The question addressed here is what biaxial strain in the (010) plane gives AlGa6InN8 (Pm) a band gap of 2.879 eV, allowing a deviation of 0.020 eV. It is answered by calculations with HSE06@PBE in GPAW. Before these calculations, all structures were relaxed with PBEsol. Results can be obtained at -1, -0.5, 0, +0.5 and +1 %, but not at intermediate or further settings.

At 0 %, the initial calculation yields 2.723 eV. This is below the target. Since a single run does not show which direction to take, a second run is made at −1 %, giving 2.885 eV. This value meets the target within the tolerance, and the search is therefore complete. By interpolation between the calculated points, the value 2.879 eV corresponds to approximately −0.963 %.